This search looks for the thickness of a film with (001) faces at which the electron affinity of Ta3N5 (Cmcm) comes to 2.780 eV, within 0.001 eV, using PBE0@PBE in GPAW. The crystal structures come from a prior relaxation with PBE. For this question, the workflow performs runs at 5.2, 10.3, 15.5 and 20.7 Å and at no intermediate setting.

The search begins at 5.2 Å, with a result of 3.710 eV. The first run uses a setting at the end of the available range and gives a value that is too high. Only settings on one side remain, so the next run uses 10.3 Å, which gives 2.816 eV. Continuing in the same direction, we run at 20.7 Å, which returns 2.780 eV. The target of 2.780 eV is met within the tolerance, so no further run is needed.